Using Elk with LDA, a series of runs for SnS2 (CdI2 type) was made to locate the biaxial strain in the (0001) plane that gives a band gap of 0.81 eV to within 0.02 eV. The geometries used here come from an earlier relaxation with PBE+D3(BJ). At 0, +1, +2 and +3 %, and at no other setting, runs could be performed.

The search begins at 0 %, where the result is 1.03 eV. At the outermost setting the value already exceeded the target, which leaves settings on one side only. Of these, +2 % is run next, with a result of 0.81 eV. This lies within the tolerance, so the search ends here.